Which of 13 crystals that contain sulfur has an electronic permittivity of 4.98, within 0.10? We calculate the electronic permittivity with r2SCAN+D3(BJ) in the unnamed code, one candidate at a time. The calculations start from crystal structures that r2SCAN has already relaxed.

From earlier calculations, each candidate has the following band gap:

| candidate | structure | band gap (eV) |
|---|---|---|
| Mg2Cd2Te3S | Cm | 1.661 |
| La4C4S3O | Cm | 2.281 |
| Zn2BeSe2S | P3m1 | 2.534 |
| Lu2SO2 | Ima2 | 2.720 |
| Cu2SiS3 | Cmc2_1 | 1.538 |
| Lu2S3 | R-3c | 2.857 |
| ZnS | R3m | 2.762 |
| Th4SeS3O4 | I4mm | 1.458 |
| K3SbS4 | I-43m | 2.661 |
| KNa2SbS4 | I-42m | 2.499 |
| GaInTeS2 | Cc | 2.123 |
| Th4Se3SO4 | I4mm | 1.306 |
| LaCS | C2/m | 2.008 |

Earlier results for crystals that contain sulfur show that those with a larger band gap mostly have a lower electronic permittivity. We use this to guide the choice.

1. We begin the search with K3SbS4 and obtain 3.68.
2. The value is too low. Next comes GaInTeS2, whose band gap of 2.123 eV is smaller, and it gives 5.64.
3. The last two results, on a straight line, place the target at a band gap near 2.304 eV. La4C4S3O lies closest with 2.281 eV and gives 5.33.
4. A straight line through the last two results puts the target at a band gap of about 2.459 eV. Of the candidates left, KNa2SbS4 comes nearest (2.499 eV), and it gives 4.05.

After four runs, we stop the search. The rule and the results point to a band gap between 2.281 eV and 2.499 eV, and no candidate we have not yet tried lies in that window. La4C4S3O comes closest, with 5.33.